The question is at which biaxial strain in the (001) plane the mean nearest-neighbour distance of CdS (zinc blende) reaches 2.536 Å, within 0.001 Å. I answer it with PBEsol calculations in VASP. My calculations are restricted to the settings -1.2, 0, +1.2 and +2.4 %, so I cannot evaluate any value in between.

I start at 0 %. The result is 2.526 Å. The last run left the value too low. Given that stretching a crystal usually moves its atoms apart, the next setting should be +2.4 %. With it I get 2.536 Å. That meets the target of 2.536 Å within the tolerance, and the search ends after two runs.